# Screen of films with (11-20) faces that contain sulfur by electron affinity

Among 13 films with (11-20) faces that contain sulfur, one with an electron affinity within 0.08 eV of 3.99 eV is sought. Calculations with rSCAN in VASP are run for one candidate at a time. These calculations start from structures that had already been relaxed with PBEsol. From earlier calculations, the candidates have the following values of the band gap.

| candidate | crystal structure | film | band gap (eV) |
|---|---|---|---|
| In2CS(11-20) | P3m1 | 3.8 Å | 1.307 |
| HgS(11-20) | wurtzite | 4.2 Å | 1.765 |
| CaPbS2(11-20) | R-3m | 8.1 Å | 2.133 |
| CdHgTeS(11-20) | – | 8 Å, Te at the surface | 1.750 |
| Cd2HgSeS2(11-20) | P3m1 | 8.4 Å | 1.560 |
| CsLuS2(11-20) | P6_3/mmc | 9.9 Å | 2.521 |
| TlBiS2(11-20) | R-3m | 8.2 Å | 1.719 |
| CdHgSeS(11-20) | – | 8 Å, Se at the surface | 1.651 |
| Zn2TeS(11-20) | P3m1 | 8.1 Å | 2.461 |
| Mg4TeS3(11-20) | P3m1 | 8.3 Å | 3.036 |
| ZnHgSeS(11-20) | P3m1 | 8.1 Å | 1.664 |
| MgPbSeS(11-20) | R3m | 8.0 Å | 2.129 |
| CdHgS2(11-20) | – | 8 Å, S at the surface | 1.706 |

Within films with (11-20) faces that contain sulfur, earlier results point to a smaller electron affinity for those with a larger band gap, in most cases. This serves as a guide in the search.

First in line is CaPbS2(11-20), with an electron affinity of 2.51 eV. Too low. The search turns to In2CS(11-20), whose band gap of 1.307 eV is smaller, and finds 4.00 eV. Here the search is complete. This is the crystal that matches 3.99 eV.